To find a crystal among 12 crystals of space group F-43m with a net spin moment per atom of 0.282 μB, within 0.030 μB, the candidates were calculated one by one with PBE, using FLEUR. Earlier calculations had provided the density of states near the Fermi level for every candidate. These values are given in the following table.

| candidate | DOS within 0.2 eV of the Fermi level (states/eV per atom) |
|---|---|
| MnAlPtSn | 0.56 |
| MnGaCuPt | 0.48 |
| MnAlNiSn | 0.68 |
| HfNbFe4 | 1.10 |
| MnGaNiSn | 0.48 |
| AlCoCuIr | 1.05 |
| MnAlCoSn | 0.63 |
| MnInNiSn | 0.46 |
| VFeCoGe | 0.49 |
| TiCo4W | 1.58 |
| AlCoNiIr | 0.75 |
| TaNbCo4 | 1.54 |

For crystals of space group F-43m, a higher density of states near the Fermi level had mostly coincided with a smaller net spin moment per atom in earlier results, so candidates were selected with this in mind. First, MnInNiSn was calculated, with a result of 0.988 μB. The value exceeded the target, and TaNbCo4, whose density of states near the Fermi level of 1.54 states/eV per atom was higher, was calculated next. It gave 0.144 μB. To bring the value up, the search moved to a lower density of states near the Fermi level: AlCoCuIr, with 1.05 states/eV per atom, gave 0.272 μB. This crystal met the target within the tolerance, which concluded the search after three runs.